At which biaxial strain in the (001) plane does the mean nearest-neighbour distance of Sr4P2O (I4/mmm) reach 2.708 Å, within 0.001 Å? This is answered with PBE+D3 calculations in CP2K. The accessible settings are limited to 0, +1.5, +3 and +4.5 %, and no intermediate values can be run.

Starting at 0 %, the result is 2.693 Å. At this stage the value is too low. Given that stretching a crystal usually moves its atoms apart, +3 % is the setting to try next, and it gives 2.708 Å. The search is complete, since this value is within the tolerance.